A search among crystals that contain boron for a crystal with a given band gap

The task is to find, among 11 crystals that contain boron, a crystal with a band gap of 2.8 eV to within 0.1 eV. Each candidate is calculated in turn with r2SCAN+rVV10 in VASP. The mean nearest-neighbour distance of each candidate is known from earlier calculations and is listed in the following table.

| candidate | structure | mean nearest-neighbour distance (Å) |
|---|---|---|
| AlBN2 | Aem2 | 1.55 |
| GaBN2 | Aem2 | 1.55 |
| BAs | zinc blende | 2.07 |
| AlBSbN | Cm | 1.86 |
| GaB2N3 | Amm2 | 1.52 |
| InBN2 | Aem2 | 1.61 |
| InBN2 | P-62m | 1.63 |
| Al2Ga2B3As7 | I-4m2 | 2.25 |
| YB6 | Pm-3m | 1.82 |
| ScBN2 | Aem2 | 1.60 |
| B6P5N | P-62m | 1.72 |

For crystals that contain boron, earlier results indicate that the band gap is mostly smaller where the mean nearest-neighbour distance is larger, and the search made use of this.

The first calculation, for B6P5N, yields 0.6 eV. The value falls short of the target, so the next candidate has a smaller mean nearest-neighbour distance. This is GaB2N3, with 1.52 Å, and it gives 3.8 eV. A linear estimate from the last two results places the target near a mean nearest-neighbour distance of 1.58 Å, so we take ScBN2, the closest remaining candidate at 1.60 Å, which yields 0.0 eV. The result is below the target, so AlBN2, with a smaller mean nearest-neighbour distance of 1.55 Å, is calculated next and gives 2.8 eV. The search thus ends with this crystal as the one that was sought.